Goal: find the pressure at which CdO (CsCl type) has a lattice parameter a of 2.83 Å (±0.01 Å). All runs used PBEsol in VASP 6.6.1. Runs are only available at 0, 3, 6 and 12 GPa.

First run at 0 GPa, result 2.89 Å. The value is too high, and since pressure usually shortens the lattice parameters, the next run uses 3 GPa. It gives 2.87 Å.

Right direction, but not far enough, so next is 6 GPa: 2.86 Å. Drawing a straight line through the last two results gives about 15.0 GPa. At 12 GPa, the closest setting, the result is 2.83 Å. 12 GPa does it, with 2.83 Å against the target of 2.83 Å. Total: four runs.

All runs, in the order they were made:

<table>
<tr><th>pressure (GPa)</th><th>a (Å)</th></tr>
<tr><td>0</td><td>2.89</td></tr>
<tr><td>3</td><td>2.87</td></tr>
<tr><td>6</td><td>2.86</td></tr>
<tr><td>12</td><td>2.83</td></tr>
</table>